Using PBEsol in VASP 6.6.1, the maximum zone-centre phonon frequency without LO shift is calculated candidate by candidate until one of the 12 crystals of space group P3m1 comes within 20.00 cm⁻¹ of 314.75 cm⁻¹.

Listed below is the bulk modulus of the candidates, as found in earlier calculations.

| candidate | bulk modulus (GPa) |
|---|---|
| WMoN2 | 304.64 |
| AlIn2Sb2P | 50.76 |
| CaMgTe2 | 30.18 |
| HfWSi | 167.08 |
| Zn4Te3Se | 52.77 |
| TaMo2CN2 | 366.60 |
| ScAlO3 | 97.25 |
| AlCuIr | 195.21 |
| Sc3Ga2InN6 | 213.14 |
| ScGaAsP | 65.88 |
| ScAlAs2 | 62.65 |
| Mg2Zn2TeS3 | 57.56 |

Among crystals of space group P3m1, a higher bulk modulus has mostly gone with a higher maximum zone-centre phonon frequency without LO shift in earlier results, and the search uses this as a guide. For ScAlO3, the first candidate, the result is 789.81 cm⁻¹. Too high. The search turns to AlIn2Sb2P, whose bulk modulus of 50.76 GPa is lower, and finds 316.60 cm⁻¹. With this result, the search has found its crystal.